### A target maximum atomic spin moment among crystals that contain cobalt

This search goes through 12 crystals that contain cobalt to find one with a maximum atomic spin moment of 2.0 μB, within 0.1 μB. Candidates are calculated one by one with PBE, using VASP.

Each candidate's volume per atom is known from earlier calculations. The values are:

```
candidate            volume per atom (Å³)
Li8CoO6 (P6_3cm)                      9.6
InCo2AgAs7 (P2_1/m)                  20.5
MnFe4Co2Pt (P4/mmm)                  12.2
InCo22B6 (Fm-3m)                     10.0
Ba5Co17Si8 (Amm2)                    15.8
Fe3Co2Pd (P4/mmm)                    12.3
Zr2Co12As7 (P-6)                     13.1
Nb3Co3B (Fd-3m)                      13.4
Co2Ir2C (P4/mmm)                     11.9
AlCoCu2 (Cmmm)                       12.3
CoMo6Se8 (R-3)                       20.0
In3Cd8Co (P6_3mc)                    23.4
```

For crystals that contain cobalt, earlier results give a useful rule: when the volume per atom is larger, the maximum atomic spin moment is mostly smaller. The choice below follows this rule.

The first candidate is Li8CoO6. Its maximum atomic spin moment comes out as 3.0 μB.

The result is above the target. The next choice is a crystal with a larger volume per atom: Nb3Co3B, at 13.4 Å³. It gives 1.0 μB.

Linear estimate: a volume per atom of about 11.5 Å³. Nearest candidate left: Co2Ir2C, with 11.9 Å³. Result: 1.6 μB.

Linear estimate from the last two results: volume per atom about 10.9 Å³. The nearest remaining candidate, InCo22B6 at 10.0 Å³, gives 2.0 μB.

No further crystals need to be checked, because this result is within the tolerance. This crystal is the one that was looked for.